At which share of As replaced by Sb does the density of Ga2In2AsP3 (Pmm2) reach 4.867 g/cm³, within 0.009 g/cm³? This is answered with PBEsol calculations in VASP. The available settings are limited to 0, 33.3, 66.7 and 100 %.

Run 1 at 0 % yields 4.791 g/cm³.

The first run used the setting at one end of the range, and its value came out too low. That leaves only the settings on one side, so 66.7 % is tried next. It gives 4.884 g/cm³.

The target lies between the results at 0 % and 66.7 %. Next run at 33.3 %, between the two: 4.838 g/cm³.

Settings 33.3 % and 66.7 % are neighbours, and the target 4.867 g/cm³ falls between their results. Both lie outside the tolerance, so no setting is accepted. 66.7 % comes closest, with 4.884 g/cm³. By linear interpolation the target corresponds to roughly 54 %.

All runs described above are listed below in the order performed.

| share replaced (%) | density (g/cm³) |
|---|---|
| 0 | 4.791 |
| 66.7 | 4.884 |
| 33.3 | 4.838 |